Candidates from crystals of space group P6_3mc that contain oxygen for a given band gap

Using GPAW with PBEsol, candidates among 16 crystals of space group P6_3mc that contain oxygen are calculated one by one until one has a band gap of 0.908 eV, within 0.200 eV. Candidates with their known mean atomic mass:

```
candidate  mean atomic mass (u)
SiCO4                        17
AlTlCO                       65
CdCo2O3                      46
BaReO3                       74
CaAlPO                       29
Mg6SiO8                      20
BaMnO3                       48
MgZn2O3                      34
SiPb6O8                      93
ZrSiO4                       31
Mg2CdO3                      35
MgZnO2                       30
HfSiO4                       45
CdO                          64
CdCu2O3                      48
LiCoO2                       24
```

Among crystals of space group P6_3mc that contain oxygen, a higher mean atomic mass mostly goes with a smaller band gap, according to earlier results. The choice follows this. The first calculation, for CdCu2O3, gives 0.000 eV. The result lies below the target. The next candidate therefore has a lower mean atomic mass: Mg2CdO3, at 35 u, which gives 1.052 eV. That matches. Search done after two runs.